## Choice of biaxial strain in the (0001) plane for a target maximum zone-centre phonon frequency without LO shift in Cs2O (R-3m)

The task in this entry is to find the biaxial strain in the (0001) plane at which the maximum zone-centre phonon frequency without LO shift of Cs2O (R-3m) comes to 299.53 cm⁻¹, with a tolerance of 1.00 cm⁻¹. I use PBEsol in Quantum ESPRESSO 7.5. Only the settings -3.6, -2.4, -1.2 and 0 % are open to calculation.

I start at 0 % and obtain 281.48 cm⁻¹. I began at an extreme setting, and the value came out too low. That leaves the settings on a single side, and of these I take −1.2 % next. The result is 291.10 cm⁻¹. A linear estimate from the last two runs puts the target near −2.3 %. I run at −2.4 %, the closest available setting, and get 300.18 cm⁻¹. With this value inside the tolerance, the search is complete after three runs.